### Ga6SbAs5 (P3m1) and its volume per atom: a scan of biaxial strain in the (11-20) plane

Runs with SevenNet-l3i5 in SevenNet are used to determine the biaxial strain in the (11-20) plane at which Ga6SbAs5 (P3m1) has a volume per atom of 25.519 Å³, within 0.100 Å³. The settings open to calculation are limited to 0, +1.5, +3 and +4.5 %.

The initial calculation, at 0 %, returns 24.733 Å³. At this stage the result is too low. It is known that stretching a crystal usually gives it more volume, so the search moved to +1.5 %, which gave 25.209 Å³. A linear estimate from the last two runs puts the target at roughly +2.5 %. The closest setting available is +3 %, and it gives 25.713 Å³. The target of 25.519 Å³ falls between the results of two adjacent settings, +1.5 % and +3 %, and no available setting lies between these. Neither result is within the tolerance. The best available is +3 %, giving 25.713 Å³, and a straight-line estimate places the target near +2.4 %.

The table below gives every run, in chronological order.

```
strain (%)	volume per atom (Å³)
0	24.733
1.5	25.209
3	25.713
```